**Lattice parameter c of CaTi2PbO6 (P4/mmm) as a function of pressure**

This section finds the pressure giving CaTi2PbO6 (P4/mmm) a lattice parameter c of 7.7251 Å, within 0.0030 Å, using PBEsol calculations in the unnamed code. Calculations are available only at 0, 1.5, 3 and 4.5 GPa.

Starting value: 7.7672 Å at 0 GPa.

The current value is too high. Since pressure usually shortens the lattice parameters, the next setting is 3 GPa, which gives 7.7271 Å. This value meets the target within the tolerance, and the search is finished after two runs.